Which of the crystals that contain carbon comes closest to a target effective electron mass?

We look for a crystal with an effective electron mass of 0.61 mₑ, give or take 0.01 mₑ, among 8 crystals that contain carbon. The calculations use PBEsol in Quantum ESPRESSO 7.5 and are done for one candidate at a time.

Earlier calculations give the band gap of each candidate, listed in the table below.

```
candidate    structure  band gap (eV)
Mg2Ag2CS          P4mm          0.356
Si7GeC8            R3m          1.432
Si3PbC4           P3m1          0.410
SiC5N8             I-4          2.603
SiC        zinc blende          1.243
CaZnC2O6           R-3          4.039
Si2CO6              C2          6.167
Si6GeCO16          P-4          5.311
```

For crystals that contain carbon, earlier results suggest that the effective electron mass tends to be larger when the band gap is larger. We let this guide the search.

1. Starting with Mg2Ag2CS, we find an effective electron mass of 0.12 mₑ.
2. The value falls short, which points to a crystal with a larger band gap. For Si6GeCO16 (band gap 5.311 eV) the calculation yields 0.65 mₑ.
3. The result is above the target. The next candidate should have a smaller band gap, so we take SiC5N8 (2.603 eV) and obtain 0.61 mₑ.

This is within the tolerance: SiC5N8 gives 0.61 mₑ, and we stop after three runs.